For BN (P-6m2), which share of N replaced by C gives a lattice parameter c of 6.460 Å within 0.002 Å? Calculations with rev-vdW-DF2 in VASP 6.6.1 answer this. We can run at 0, 4.17, 7.14 and 12.5 % and at no other setting.

Run 1 at 7.14 % gives 6.449 Å.

The value is below target. To find the direction, we run at 12.5 %. Result: 6.439 Å.

By a straight line through the last two results, the target lies at about 1.2 %. Closest setting: 0 %. It gives 6.478 Å.

The target lies between the results at 0 % and 7.14 %. Next is 4.17 %, between them. It gives 6.459 Å.

The target was 6.460 Å. This result is within the tolerance, so the search stops.

Interpolated estimate for exactly 6.460 Å: about 3.95 %.